Target formation energy for Ti2WGe6 (C222): search over share of Ge replaced by Si

For Ti2WGe6 (C222), the share of Ge replaced by Si giving a formation energy of -0.5862 eV/atom within 0.0100 eV/atom is located by calculations with PBEsol in VASP. Runs can be performed at 0, 33.3, 50, 83.3 and 100 %, and at no other setting.

Starting at 100 %, the calculation returns -0.6110 eV/atom. The first run used the extreme setting at one end of the available range, and its value was already too low. Only settings on one side of it could therefore raise the value, and the next run used 50 %, which gave -0.4649 eV/atom. Between 50 % and 100 %, where the target lies, the next run is made at 83.3 %. It gives -0.5554 eV/atom. The search ends without a match. The settings 83.3 % and 100 % are adjacent, and their results bracket the target of -0.5862 eV/atom, yet both fall outside the tolerance. The closest result, -0.6110 eV/atom, belongs to 100 %. A straight line between the two results meets the target at approximately 93 %.